### Matching a target Fermi velocity across crystals that contain tantalum

This search asks which of 9 crystals that contain tantalum has a Fermi velocity of 5.33 ×10⁵ m/s, within 0.10 ×10⁵ m/s. We calculate the Fermi velocity with HSE06 in the unnamed code, one candidate at a time. Earlier calculations supply these values of the mean nearest-neighbour distance for the candidates:

| candidate | mean nearest-neighbour distance (Å) |
|---|---|
| TaRh (P4/nmm) | 2.6002 |
| TaMo (CsCl type) | 2.7781 |
| TaSiC2 (P-4m2) | 1.9666 |
| TaPt (P4/nmm) | 2.6852 |
| TaNi (P4/nmm) | 2.5667 |
| TaAs (rock salt) | 2.6080 |
| TaPd (P4/nmm) | 2.6864 |
| TaMoN2 (P-6m2) | 2.1915 |
| TaP (rock salt) | 2.5130 |

The search draws on a trend from earlier results: crystals that contain tantalum with a larger mean nearest-neighbour distance mostly have a higher Fermi velocity.

First, we calculate TaMo and obtain 8.18 ×10⁵ m/s.

To bring the value down, the next candidate is TaMoN2, with a smaller mean nearest-neighbour distance of 2.1915 Å. It gives 5.35 ×10⁵ m/s.

The result falls within the tolerance of the target, so this crystal is the one sought, found after two runs.